Among 10 crystals that contain gallium, we look for a band gap of 2.034 eV, allowing a tolerance of 0.100 eV. The band gap is computed with LDA in Quantum ESPRESSO, one candidate at a time. All structures used here were relaxed beforehand with PBEsol.

The mean atomic mass of each candidate is already known and is listed below.

```
candidate     structure  mean atomic mass (u)
GaCu2Ir         Heusler                 97.26
GaIn2As2P          Imm2                 80.03
AlGaIn2Se6        P-6m2                 80.02
AlGaIn2O6            Cm                 42.23
AlGaIn2Sb4          R3m                101.67
GaP         zinc blende                 50.35
LaGaO3             R-3c                 51.33
GaInO3              R3c                 46.51
GaInN2             R-3m                 53.14
LaYGa2O6         P4/mmm                 46.33
```

Earlier results for crystals that contain gallium show that those with a higher mean atomic mass mostly have a smaller band gap. This tendency guides the choice among the candidates.

We start with GaInN2, which gives 0.382 eV. With the result below the target, we continue with AlGaIn2O6, whose mean atomic mass is lower at 42.23 u. It gives 2.001 eV. This crystal matches the target of 2.034 eV within the tolerance and is the one that was looked for.